**Matching a wanted mean nearest-neighbour distance among crystals of four elements**

Among 10 crystals of four elements, we search for one with a mean nearest-neighbour distance of 2.1587 Å, within 0.0100 Å, calculating each candidate in turn with SevenNet-l3i5+D3(BJ) in SevenNet 0.13.0. Below, each candidate appears with its known mean atomic mass.

```
candidate          mean atomic mass (u)
AlCuNCl (P3m1)                       35
YSc2AlO6 (R32)                       30
TiZn2PbO6 (R3)                       48
NaZr2AlO6 (Pmm2)                     33
NaYSn2O6 (P4/mmm)                    45
Sr2ZrSnO6 (Amm2)                     48
ZrHfSn2O8 (C222)                     53
NdLu2YO6 (R32)                       68
Al4GaAs4P (I-4)                      51
YGaIn4N6 (P3)                        58
```

Earlier data on crystals of four elements suggest that the mean atomic mass and the mean nearest-neighbour distance rise together: a higher mean atomic mass mostly comes with a larger mean nearest-neighbour distance. The choice of candidates follows this.

First up is Al4GaAs4P, yielding 2.4073 Å. To bring the value down, we try YSc2AlO6, with a mean atomic mass of 30 u, which is lower. It returns 1.9439 Å. To raise the value, we try Sr2ZrSnO6, with a mean atomic mass of 48 u, which is higher. It returns 2.2142 Å. On a straight line, the target sits at a mean atomic mass around 44 u. We pick NaYSn2O6, whose mean atomic mass of 45 u comes closest, and obtain 2.1656 Å. The result meets the target of 2.1587 Å, so this crystal is the answer.